Finding the biaxial strain in the (001) plane that gives Mn2ReSnC (P4/mmm) the volume per atom we want

This example shows how to search for the biaxial strain in the (001) plane that brings the volume per atom of Mn2ReSnC (P4/mmm) to 12.833 Å³, within 0.020 Å³. Each run is a MACE-MPA-0 calculation in MACE. We are limited to a fixed set of settings here, namely -0.5, 0, +0.5 and +1 %, so no other values can be chosen.

Our first calculation is at −0.5 %. The result is 12.742 Å³. So far the value is too low. Since stretching a crystal usually gives it more volume, the next setting to try is +0.5 %, which gives 12.950 Å³. Fitting a straight line to the last two runs puts the target at about −0.06 %. Running at the nearest available setting, 0 %, we obtain 12.846 Å³. That falls within the tolerance, and the search is complete.